I want to know at what biaxial strain in the (0001) plane the in-plane stress of C (P6_3/mmc) comes to 8.70 GPa, within 2.00 GPa, and I determine this from GFN1-xTB calculations run in tblite. My runs are limited to -1, -0.5, +0.5 and +1 %.

At -1 % the result is -15.83 GPa.
Status: the value is too low. From physics, more stretching needs more tensile stress. I therefore ran -0.5 % next, which returned -7.71 GPa.
A linear estimate from the last two points puts the target near +0.51 %. I ran the closest setting, +0.5 %, and got 7.31 GPa.
That meets the target within tolerance. I ended the search after three runs.